## Search for the biaxial strain in the (110) plane at which ZrHfPb2O6 (P4mm) reaches a given in-plane stress

Task: find the biaxial strain in the (110) plane at which the in-plane stress of ZrHfPb2O6 (P4mm) reaches -2.40 GPa, within 0.50 GPa. Each run calculates the in-plane stress with r2SCAN in VASP 6.6.1. Runs are possible only at -1.6, -0.8, +0.8 and +1.6 %.

At +0.8 %, the first calculation gives 2.10 GPa. It is known that more stretching needs more tensile stress. As the value so far is too high, -1.6 % is chosen next and yields -5.12 GPa. The linear estimate from the last two runs is about -0.70 %. The next run uses the nearest available setting, -0.8 %, and gives -2.40 GPa. The result lies within the tolerance of the target, and the search stops after three runs.